# Search over pressure for a prescribed change in volume per atom of GaCo (CsCl type)

This search determines the pressure that brings the change in volume per atom of GaCo (CsCl type) to -3.302 %, within 0.400 %. Calculations use WC and are performed in GPAW 26.7.0. Runs are available only at the following settings: 5, 10, 15 and 20 GPa.

The first run is made at 10 GPa and gives -4.355 %. Since the value falls short of the target and a single point gives no slope, a run at 20 GPa follows. Result: -7.830 %. A straight line through the last two runs reaches the target at about 7.0 GPa. The nearest available setting is 5 GPa, which gives -2.314 %. 5 GPa and 10 GPa are neighbouring settings, and the target of -3.302 % lies between their results. Neither result is within the tolerance. The closer one is obtained with 5 GPa: -2.314 %. Linear interpolation between the two results reaches the target at about 7.4 GPa.